Goal: among 10 crystals that contain titanium, find one whose density of states near the Fermi level is 1.07 states/eV per atom within 0.03 states/eV per atom. Method: r2SCAN-L calculations in VASP, one candidate after another. The table below lists the mean nearest-neighbour distance for each candidate. These values come from earlier calculations.

```
candidate           mean nearest-neighbour distance (Å)
Ti2AlW (P4_2/mmc)                                2.5631
TiPt (Pmma)                                      2.7527
Ti2SiGe (Cmmm)                                   2.5985
Ti3AlCu2 (P4/mmm)                                2.7074
TiTa2Si2 (P4/mbm)                                2.5055
Ti2N (rutile)                                    2.0725
TiNb2Si2 (P4/mbm)                                2.5139
Ti2TaGe6 (C222)                                  2.6660
TiTa3N4 (P-6m2)                                  2.2024
Ti3In (Cu3Au type)                               2.9392
```

To decide which candidate to try, we use what is known about crystals that contain titanium. Earlier results show that those with a larger mean nearest-neighbour distance mostly have a higher density of states near the Fermi level.

The first calculation is for Ti2TaGe6 and gives 0.35 states/eV per atom. The result is below the target. The next choice is a crystal with a larger mean nearest-neighbour distance: Ti3In, at 2.9392 Å. It gives 1.09 states/eV per atom. No further crystals need to be checked, because this result is within the tolerance. This crystal is the one that was looked for.